The question addressed was at which pressure the volume per atom of HfNiSi (half-Heusler) attains 15.9 Å³, within 0.1 Å³. It was answered by PBE calculations performed with CP2K 2026.2. The accessible settings are restricted to 0, 2, 4 and 8 GPa, and no runs are possible at any other value.

Initially, 0 GPa was used, and 16.1 Å³ was obtained. A value that is too high has been obtained up to this point. Since pressure lowers the volume per atom, the setting 4 GPa is selected next, and the result is 15.7 Å³.

A linear estimate from the two most recent runs gives about 2.0 GPa. Since 2 GPa is the nearest available setting, it was used. The result was 15.9 Å³. This lies within the tolerance, and the search is ended.